We search for the biaxial strain in the (11-20) plane that brings the density of GaBP2 (P3m1) to 3.80 g/cm³ ± 0.01 g/cm³, using PBEsol in VASP. Runs are restricted to -1.6, -0.8, 0, +0.8 and +1.6 %, with no intermediate settings possible.

A first calculation at +0.8 % returns 3.75 g/cm³. The search moves to 0 %, because the value is too low and stretching a crystal usually lowers its density. The result there is 3.80 g/cm³. With 3.80 g/cm³ at 0 %, the target of 3.80 g/cm³ is reached in two runs.